We search 16 films with (11-20) faces for one with a surface energy of 0.37 J/m², within 0.06 J/m². One candidate at a time is calculated with PET-OMat-S in UPET.

The following table gives the mean nearest-neighbour distance of the candidates, taken from earlier calculations.

\begin{tabular}{lrrr}
\hline
candidate & crystal structure & film & mean nearest-neighbour distance (Å) \\
\hline
BaSi2(11-20) & P-3m1 & 4.0 Å & 2.7424 \\
CdHgS2(11-20) & R3m & 10.5 Å & 2.5308 \\
NaLaO2(11-20) & R-3m & 7.2 Å & 2.2769 \\
MnCuSe2(11-20) & R-3m & 5.6 Å & 2.5106 \\
K2PtC2(11-20) & P-3m1 & 10.2 Å & 2.0620 \\
ScAlP2(11-20) & P3m1 & 4.0 Å & 2.3582 \\
Co2NiSiGe(11-20) & P3m1 & 5.7 Å & 2.3255 \\
Al2CoCu3(11-20) & R-3m & 5.8 Å & 2.3533 \\
Ag2BrCl(11-20) & R-3m & 6.1 Å & 2.7719 \\
Li2S(11-20) & P6\_3/mmc & 5.8 Å & 2.3063 \\
Al3NiPt(11-20) & P3m1 & 4.1 Å & 2.4790 \\
AlGa2Sb2As(11-20) & P3m1 & 4.3 Å & 2.5395 \\
Al3Ga2Sb2As3(11-20) & R3m & 8.3 Å & 2.5321 \\
ScBC(11-20) & P6\_3/mmc & 4.4 Å & 1.8818 \\
Al3GaBiAs3(11-20) & R3m & 8.3 Å & 2.5080 \\
La2ScFeO6(11-20) & P-6m2 & 5.7 Å & 2.0486 \\
\hline
\end{tabular}

For films with (11-20) faces, earlier results give a useful rule: when the mean nearest-neighbour distance is larger, the surface energy is mostly lower. The choice below follows this rule.

1. Starting with La2ScFeO6(11-20), we obtain 0.76 J/m².
2. Too high. Following the rule of thumb, we pick NaLaO2(11-20), with a larger mean nearest-neighbour distance of 2.2769 Å. The result is 0.88 J/m².
3. For NaLaO2(11-20), the value went the wrong way, contrary to the rule of thumb. This shows that the mean nearest-neighbour distance is not the only factor. We continue. To lower the result, we choose a larger mean nearest-neighbour distance. The candidate MnCuSe2(11-20) (2.5106 Å) gives 0.54 J/m².
4. From the last two results, a straight line points to a mean nearest-neighbour distance near 2.6275 Å. AlGa2Sb2As(11-20) is nearest among those left, with 2.5395 Å, and gives 0.39 J/m².

This crystal meets the target of 0.37 J/m² within the tolerance. The search ends here, after four runs.